Crystals that contain barium: selection by formation energy

Target: formation energy of -1.69 eV/atom, tolerance 0.10 eV/atom, among 15 crystals that contain barium. Formation energy is computed per candidate, using HSE06 in the unnamed plane-wave code.

Earlier calculations supply volume per atom for all candidates, listed below.

```
candidate             volume per atom (Å³)
Ba2YTaO6 (C2/m)                       15.0
Ba2AlGa3O8 (P3)                       15.7
Ba3GaO (Pm-3m)                        32.2
BaAl2AuGe (I4mm)                      22.3
Ba2TlRuO6 (Fm-3m)                     14.3
Ba3SrO8 (Immm)                        16.0
BaPb2 (Pnma)                          38.7
Ba2TaBiO6 (C2/m)                      15.7
KBaV2O6 (Fm-3m)                       11.3
BaZnSi (P6_3/mmc)                     27.2
BaSrO2 (P-3m1)                        18.6
Ba2Al3FeO8 (P3)                       15.3
Ba2SrCaNb2O9 (P-3m1)                  15.2
BaSrAgSbO6 (I-4)                      13.9
Ba4MgO5 (I4/m)                        18.7
```

The choice follows a trend seen before in crystals that contain barium. A larger volume per atom there mostly means a higher formation energy.

Starting point BaAl2AuGe, result -0.58 eV/atom. The result is above target, so BaSrAgSbO6, with a smaller volume per atom of 13.9 Å³, is next. It gives -1.67 eV/atom. Target met. This crystal ends the search after two runs.